This search aimed to find the pressure that brings the mean nearest-neighbour distance of HfSiSnO6 (P2) to 1.7449 Å, within 0.0008 Å. All runs used PBEsol in VASP 6.6.1. Runs were only possible at 0, 1.5, 3 and 4.5 GPa.

Starting at 1.5 GPa, we obtained 1.7547 Å.

Because pressure usually brings the atoms closer together and the last result was too high, the next setting followed directly: 4.5 GPa. Its run gave 1.7449 Å.

This was close enough to 1.7449 Å, which ended the search after two runs.